# Finding the strain along [111] under uniaxial stress at which GaAs (zinc blende) reaches a given density

At what strain along [111] under uniaxial stress does the density of GaAs (zinc blende) reach 5.24 g/cm³, to within 0.01 g/cm³? We answer this with calculations using r2SCAN in VASP. Runs are available only at 0, +1.2, +2.4 and +3.6 %, and no intermediate settings may be used.

Our first run is made at 0 %, and it gives 5.28 g/cm³. So far the value is too high. Since stretching a crystal usually lowers its density, the next setting should lie on the side that corrects this, and we therefore try +2.4 %, which gives 5.20 g/cm³. Drawing a straight line through the last two results, we expect the target near +1.2 %. We therefore run at +1.2 %, the closest setting available, and obtain 5.24 g/cm³. That is close enough to 5.24 g/cm³ to meet the tolerance, and the search is therefore finished.

The following table brings the runs together in the order in which they were made, so the steps of the exercise can be followed at a glance.

```
strain (%)	density (g/cm³)
0	5.28
2.4	5.20
1.2	5.24
```